Calculations with r2SCAN+rVV10 in the unnamed code search 10 crystals of space group Cmmm that contain oxygen for an effective hole mass of 1.45 mₑ, within 0.04 mₑ, one candidate at a time.

The table below collects the band gap of every candidate, taken from earlier calculations.

```
candidate    band gap (eV)
BaCaZr2O6              3.7
La4TeSO4               2.8
SrCaZr2O6              3.8
InMoO4                 0.7
Ba4Zr5SnO15            3.5
W2MoO9                 0.6
SiSn2PbO8              0.9
SiCO4                  2.8
Si3GeO8                5.0
CaZr2PbO6              3.4
```

Earlier results indicate that, within crystals of space group Cmmm that contain oxygen, the effective hole mass is mostly smaller where the band gap is larger. This trend guides the selection.

First in line is Ba4Zr5SnO15, with a calculated effective hole mass of 0.88 mₑ.

To raise the result, the next candidate is InMoO4, whose band gap of 0.7 eV is smaller. It gives 1.43 mₑ.

This crystal is the one the search looks for, so the search ends.